Goal: among 15 films that contain bismuth, find one with a work function of 4.977 eV within 0.090 eV. The work function is computed with PBE in Quantum ESPRESSO for one candidate after another.

For each candidate, the mean nearest-neighbour distance is known from earlier calculations:

```
candidate,crystal structure,film,mean nearest-neighbour distance (Å)
VBiN2F2(010),Cmmm,15.1 Å,2.0025
GaNi2Bi(100),Pmn2_1,6.1 Å,2.4688
BaLaBi(010),Imm2,7.8 Å,3.4840
CaZrBi2(11-20),R-3m,6.5 Å,3.0267
YBi(001),rock salt,15.8 Å,3.1193
PdBi2(001),C2/m,22.4 Å,2.8569
Ga3In3Bi4As2(001),–,"15 Å, As at the surface",2.9316
GaInBi2(001),–,"15 Å, Bi at the surface",3.0442
SrLaBi(100),I4/mmm,9.8 Å,3.3631
PdPtBiSb(11-20),P3m1,6.4 Å,2.7103
In2Ni3Bi2(001),C2/m,5.2 Å,2.5766
TlBi(110),zinc blende,9.9 Å,3.0107
Ba2InBi(110),Amm2,3.6 Å,3.2929
LuBi(001),rock salt,12.4 Å,3.0714
SnBi(100),I-4m2,18.6 Å,3.1550
```

Earlier results for films that contain bismuth show that those with a larger mean nearest-neighbour distance mostly have a smaller work function. This relation guides the choice among the candidates.

For TlBi(110), the first candidate, I get 4.202 eV.

Below the target, so next comes In2Ni3Bi2(001), whose mean nearest-neighbour distance is smaller at 2.5766 Å. It gives 4.079 eV.

The result for In2Ni3Bi2(001) moved away from the target, against the rule of thumb, so mean nearest-neighbour distance is not the only factor. I continue the search. Since the result is below the target, I picked a crystal with a smaller mean nearest-neighbour distance: VBiN2F2(010), at 2.0025 Å. It gives 4.914 eV.

The result meets the target value 4.977 eV, so this is the crystal I was looking for.